At what pressure does AlRh (CsCl type) reach a volume per atom of 12.93 Å³, to within 0.04 Å³? I run r2SCAN calculations in VASP 6.6.1 to answer that. The available runs cover 0, 5, 10 and 15 GPa, with nothing in between.

The first result, at 0 GPa, is 13.20 Å³. So far the value comes out too high. I choose 10 GPa next because pressure lowers the volume per atom, and it gives 12.66 Å³. The linear estimate from the last two runs puts the target at about 5.0 GPa. At 5 GPa, the closest setting I can use, the value is 12.91 Å³. This meets the target 12.93 Å³ within the tolerance, so no further runs are needed.